The electron affinity across single layers and the crystal closest to a target

Target: an electron affinity of 5.3 eV, with a tolerance of 0.1 eV, from a pool of 15 single layers. We calculate candidates one by one with optB88-vdW in VASP. Structure relaxation was done first, with PBE+D3(BJ), and the values here build on those structures. Here is the band gap of each candidate, as found in earlier calculations.

```
candidate	band gap (eV)
WMoSe4	1.5
InBiSe3	0.6
ZrHfS4	1.1
Bi2Se3	1.0
PtSnSe4	0.8
BiSbTe3	0.9
PtSe2	1.3
Bi2S2O	1.0
Bi2Te3	1.1
SnPbI6	0.7
WSe2	1.6
GeSnSe4	0.2
Sb2Se3	0.6
InSe	1.6
CdI2	2.3
```

Among single layers, a larger band gap has mostly gone with a smaller electron affinity in earlier results. That guides which candidate we try.

1. The first candidate is WSe2, and its electron affinity comes out as 3.7 eV.
2. Too low, which points to a smaller band gap. GeSnSe4, at 0.2 eV, gives 5.8 eV.
3. Above the target, so a larger band gap is next: InBiSe3 with 0.6 eV. Result: 5.3 eV.

That is close enough to 5.3 eV. This crystal is the answer, and the search took three runs.